### Which of the crystals that contain lithium has the wanted mean nearest-neighbour distance

The task: among 10 crystals that contain lithium, find one with a mean nearest-neighbour distance of 2.494 Å, give or take 0.040 Å. Each candidate is calculated separately with PET-MAD-S 1.6, using UPET 0.3.1.

To guide the choice, we use the mean atomic mass, which is known for all candidates:

```
candidate                   mean atomic mass (u)
Li3AsO4 (Pmn2_1)                            20.0
Li8Te3O (Pm-3m)                             37.9
Li2InAg (F-43m)                             59.1
CaLiBr3 (cubic perovskite)                  57.3
Li4BrN (R-3m)                               20.3
Li4MgHg2Ge (R3m)                            65.7
LiCdAs (half-Heusler)                       64.8
LiCuBrCl (R3m)                              46.5
NaLiGa8 (C2/m)                              58.8
NaLiSb2F12 (R-3m)                           31.3
```

Earlier results for crystals that contain lithium show that those with a higher mean atomic mass mostly have a larger mean nearest-neighbour distance. We use this to guide the choice.

Starting with Li3AsO4, we get 1.787 Å. Since the result is too low, LiCuBrCl comes next. Its mean atomic mass of 46.5 u is higher. The calculation gives 2.364 Å. Drawing a straight line through the last two points, we expect the target near a mean atomic mass of 52.5 u. The closest candidate left is CaLiBr3, at 57.3 u. Its result is 3.051 Å. At this point the exercise has a clear outcome. Following the rule, the wanted crystal should have a mean atomic mass from 46.5 u to 57.3 u, but no untried candidate lies in that interval. Of the crystals we did compute, LiCuBrCl came nearest, with 2.364 Å. In all, the search took three runs.